For Ni (fcc), we vary the shear strain between [110] and [001] until the mean nearest-neighbour distance matches 2.4698 Å within 0.0010 Å. All runs use ADP in LAMMPS 22 Jul 2025. The available settings are limited to 0, +0.75, +1.5 and +2.25 %.

A first run at +1.5 % gives a value of 2.4758 Å. Since one run alone does not reveal the direction and the value is too high, we try +0.75 % next and obtain 2.4824 Å. The last two runs define a straight line that meets the target at about +2.18 %. We therefore calculate at +2.25 %, the nearest option, which gives 2.4693 Å. This value is within the tolerance, which ends the search.